## A search of crystals of space group R-3m that contain selenium for a target maximum zone-centre phonon frequency without LO shift

Here we search 15 crystals of space group R-3m that contain selenium for one with a maximum zone-centre phonon frequency without LO shift of 137.1 cm⁻¹, accepting a deviation of 8.0 cm⁻¹. The calculations, made one candidate at a time, use MACE-MPA-0 in MACE 0.3.16. We start from earlier calculations, which provide the volume per atom of each candidate. The following table summarizes them.

| candidate | volume per atom (Å³) |
|---|---|
| Pb7Se5S2 | 29.4 |
| Pb5SeS4 | 27.8 |
| Na2CdSe2O6 | 15.5 |
| NaCrSe2 | 21.3 |
| BeSnSe2 | 20.4 |
| Pb2SeS | 28.7 |
| HgSnSe2 | 25.9 |
| Mg6ZnSe7 | 20.6 |
| CdHg4Te4Se | 28.5 |
| EuZnSe2 | 24.0 |
| Sc2AsSe | 20.7 |
| Zn4CdTe4Se | 23.9 |
| RbBiSe2 | 33.1 |
| Co3Ge2Se2 | 15.0 |
| Ge2SeS | 21.4 |

Earlier results for crystals of space group R-3m that contain selenium show that those with a larger volume per atom mostly have a lower maximum zone-centre phonon frequency without LO shift. We use this trend to guide our choice. We begin with BeSnSe2. Its maximum zone-centre phonon frequency without LO shift comes out as 244.0 cm⁻¹. The result lies above the target. We therefore turn to Zn4CdTe4Se, which has a larger volume per atom of 23.9 Å³, and obtain 131.8 cm⁻¹. With this result we have found the crystal we were looking for, and no further candidates need to be examined.